**Worked example: searching crystals that contain palladium for a given maximum atomic spin moment**

The task is to find, among 12 crystals that contain palladium, a crystal whose maximum atomic spin moment is 0.860 μB within 0.100 μB. Each candidate is computed in turn with AM05 in VASP 6.6.1. Before these calculations, all structures were relaxed with a different method, PBE.

Earlier calculations give the following values of density of states near the Fermi level for the candidates.

```
candidate           DOS within 0.2 eV of the Fermi level (states/eV per atom)
CoPd (C2/m)                                                              1.23
CoPd (R-3m)                                                              1.18
Ni2Pd (Immm)                                                             1.75
NiPdRu (Fmm2)                                                            1.75
PdRuGe (P4/nmm)                                                          1.28
NiPd (C2/m)                                                              1.65
Fe3Pd (Cu3Au type)                                                       1.15
Ni3Pd (P4/mmm)                                                           1.82
Fe2CoPd (P4/mmm)                                                         0.75
MnPd (R-3m)                                                              0.73
Mn2ZnPd (P4/mmm)                                                         0.65
NiPd (R-3m)                                                              1.73
```

Earlier results for crystals that contain palladium show that those with a higher density of states near the Fermi level mostly have a smaller maximum atomic spin moment. This guides the choice of the next candidate.

The first candidate is Ni3Pd, whose maximum atomic spin moment comes out as 0.709 μB.

Too low, then. Next is Ni2Pd, whose density of states near the Fermi level of 1.75 states/eV per atom is lower, and it yields 0.748 μB.

To bring the value up, the next candidate has a lower density of states near the Fermi level: NiPd (R-3m) (1.73 states/eV per atom). It returns 0.820 μB.

Since this crystal meets the target, the search is complete after three runs.